### Screening films with (11-20) faces that contain phosphorus by density of states near the Fermi level

The task is to find, among 10 films with (11-20) faces that contain phosphorus, one with a density of states near the Fermi level of 0.81 states/eV per atom ± 0.02 states/eV per atom. Candidates are calculated one by one with PBE in Quantum ESPRESSO.

Earlier calculations give the mean nearest-neighbour distance for each candidate. They are listed below.

```
candidate,crystal structure,film,mean nearest-neighbour distance (Å)
B4AsPN2(11-20),R3m,4.5 Å,1.6241
VP(11-20),NiAs type,11.0 Å,2.3438
NbP(11-20),WC type,11.6 Å,2.5102
Ti2PBr(11-20),P-6m2,8.4 Å,2.4527
VCoP2(11-20),P6_3/mmc,4.9 Å,2.2262
Ti2PN(11-20),R-3m,7.9 Å,2.1562
GaInP2(11-20),R-3m,5.7 Å,2.5587
Mo5P2C3(11-20),–,"7 Å, P at the surface",2.2186
MoP(11-20),WC type,4.9 Å,2.4094
InBP2(11-20),P3m1,5.5 Å,2.0970
```

Earlier results on films with (11-20) faces that contain phosphorus give a trend. Where the mean nearest-neighbour distance is larger, the density of states near the Fermi level is mostly higher. The choice of candidate follows it.

The first candidate is NbP(11-20). Its density of states near the Fermi level comes out at 0.54 states/eV per atom. This is below the target. A candidate with a larger mean nearest-neighbour distance is needed, and GaInP2(11-20) (2.5587 Å) is chosen. It gives 0.80 states/eV per atom. This crystal is the one sought. No further candidates need checking.